**Screening crystals of two elements by their Fermi velocity**

The target is a Fermi velocity of 11.04 ×10⁵ m/s, with a tolerance of 0.30 ×10⁵ m/s. There are 15 crystals of two elements to choose from. We calculate them one at a time, with LDA in CP2K.

The next table shows one known value per candidate. It is the volume per atom, taken from earlier calculations.

```
candidate           volume per atom (Å³)
TiGa3 (I4/mmm)                      14.8
HgO (rock salt)                     13.8
FeO (zinc blende)                   11.3
YC2 (I4/mmm)                        13.0
MnNi (CsCl type)                    11.4
MnGa (P4/mmm)                       12.4
ZrB (rock salt)                     14.1
TiSi2 (Immm)                        13.6
NiSi (rock salt)                    12.4
InBi (Immm)                         28.3
LaGa2 (P6/mmm)                      22.6
VNi2 (Immm)                         10.6
InAg3 (P-3m1)                       17.7
CaTl3 (Cu3Au type)                  26.2
AlMo3 (Immm)                        14.8
```

We can use earlier results for crystals of two elements. In these, a larger volume per atom usually comes with a higher Fermi velocity. So the volume per atom helps us choose.

1. Our first choice is NiSi. For it we obtain 8.10 ×10⁵ m/s.
2. The target is higher than this. We move to a crystal with a larger volume per atom. That is InAg3, at 17.7 Å³. The result is 10.84 ×10⁵ m/s.

This crystal fits. The search is over.